## Ca4GeN4 (P2_1/c): finding the biaxial strain in the (010) plane that gives a chosen mean nearest-neighbour distance

Goal: find the biaxial strain in the (010) plane at which Ca4GeN4 (P2_1/c) has a mean nearest-neighbour distance of 2.0853 Å (±0.0020 Å). All runs used PBEsol in the unnamed code. Runs are only available at -3, -1.5, 0, +1.5 and +3 %.

I started at 0 % and got 2.1086 Å. So far the result is too high. Because stretching a crystal usually moves its atoms apart, the setting moves to -3 %, which gives 2.0858 Å. That meets the target of 2.0853 Å within the tolerance, so no further runs are needed.